The question was which of 11 crystals of space group R3m has a Debye temperature of 206 K, within 10 K. The Debye temperature had to be calculated with MACE-MPA-0 in MACE for one candidate at a time.

Each candidate's mean atomic mass, known in advance, is given below:

```
candidate    mean atomic mass (u)
Ta2Co9W                     89.68
GaIn4Sb3As2                104.41
Zn3Ga2O6                    39.23
Li2Ga2CdSn                  64.07
AlGa2In2P5                  55.09
ZrHfNO                      74.93
In4CdAs4Se                  95.03
HfWMoC2                     96.46
TaNb2VC4                    58.22
Zn2CdCu2O5                  45.03
CdSnTeS                     97.69
```

To choose the next candidate, I relied on earlier results for crystals of space group R3m: those with a higher mean atomic mass mostly show a lower Debye temperature.

For HfWMoC2, the first candidate, the result was 403 K.

Since this exceeds the target, I turned to a crystal with a higher mean atomic mass, namely GaIn4Sb3As2 (104.41 u), and obtained 199 K.

This is the crystal I was looking for, so the search ends here.